## Adjustment of biaxial strain in its plane to set the minimum direct gap of SiSnSe2S2 (single layer)

Sought: the biaxial strain in its plane that gives SiSnSe2S2 (single layer) a minimum direct gap of 0.939 eV ± 0.004 eV. Method: SCAN. Program: VASP 6.6.1. Structures: relaxed with PBEsol prior to the calculations reported here. Calculations are available only at -1.2, 0, +1.2 and +2.4 %.

At 0 %, the calculation yields 0.969 eV. The value exceeds the target. One run does not show which way to go, so the next is at +1.2 %, giving 0.941 eV. This satisfies the tolerance for the target value 0.939 eV, and the search ends after two runs.